For Al4C3 (R-3m), the goal is a static permittivity of 18.4 within 0.2, and the biaxial strain in the (0001) plane that gives it is sought through PBEsol calculations in VASP. Runs are possible at -1.5, 0, +1.5 and +3 % only, so the answer has to be one of these settings.

A first run is made at 0 % and gives 17.2.

A second run at +1.5 % is needed, because the value is too low and one point alone does not show the direction. It gives 18.3.

This is within the tolerance, and the search ends after two runs.